**Finding the biaxial strain in the (001) plane at which Zn6Cd2Te2SeS5 (Cmm2) reaches a target band gap**

For Zn6Cd2Te2SeS5 (Cmm2), the aim is to find the biaxial strain in the (001) plane at which the band gap comes to 0.853 eV, within 0.006 eV, using PBE calculations in VASP 6.6.1. Only the settings -1, 0, +1 and +2 % were available for the runs.

First, 0 % is tried, giving 0.840 eV.
This is too low, and a single run does not show which way to go, so a second run is made at +1 %. It gives 0.870 eV.
No setting reaches the target. The neighbouring settings 0 % and +1 % give results on either side of 0.853 eV, but neither lies within the tolerance. The closer of the two is 0 %, with 0.840 eV. A straight line between the two results reaches the target at about +0.4 %.